The task here is to find the biaxial strain in the (11-20) plane at which the band gap of ScInO3 (P3m1) comes to 2.787 eV, within 0.005 eV. We answer it by calculation with r2SCAN in VASP. We are restricted to the settings -2.4, -1.2, 0, +1.2 and +2.4 %, since these are the only ones for which calculations can be run.

A first calculation at 0 % yields 2.736 eV. Too low, then. To learn which way the value moves, a second run is made at +1.2 %, yielding 2.656 eV.

A straight line through the last two points meets the target at about -0.8 %. The nearest available setting, -1.2 %, yields 2.778 eV. Continuing in the same direction to -2.4 %, since the last step fell short, we find 2.790 eV. That is within the tolerance. The answer is -2.4 %, with a value of 2.790 eV, found after four runs.